# Finding the biaxial strain in the (0001) plane at which KYS2 (R-3m) reaches a target density

This search varies the biaxial strain in the (0001) plane for KYS2 (R-3m) until its density comes within 0.006 g/cm³ of 3.161 g/cm³. Each run uses PBEsol in Quantum ESPRESSO 7.5. Runs are possible only at -1.5, -0.75, 0, +0.75 and +1.5 %.

The first try uses 0 % and yields 3.196 g/cm³. The current result is too high. It is known that stretching a crystal usually lowers its density. This points to +1.5 %, which gives 3.134 g/cm³. By a straight line through the two latest runs, the target falls at about +0.85 %. The closest setting, +0.75 %, yields 3.164 g/cm³. This lies within the tolerance, so the search ends after three runs.